At which pressure does the Fermi velocity of NiSi2 (fluorite) reach 6.768 ×10⁵ m/s, within 0.030 ×10⁵ m/s? Calculations with PBEsol in SIESTA answer this. Only the values 0, 5, 10, 15 and 20 GPa can be sampled in the calculations.

The search begins at 15 GPa, which gives 6.264 ×10⁵ m/s. This is too low. One run does not show which way to go, so a second run is made at 20 GPa. It gives 6.113 ×10⁵ m/s. From a straight line through the last two points, the target lies at about -1.7 GPa. The run at 0 GPa gives 6.774 ×10⁵ m/s. The value is within the tolerance. No further runs are needed. The search took three runs.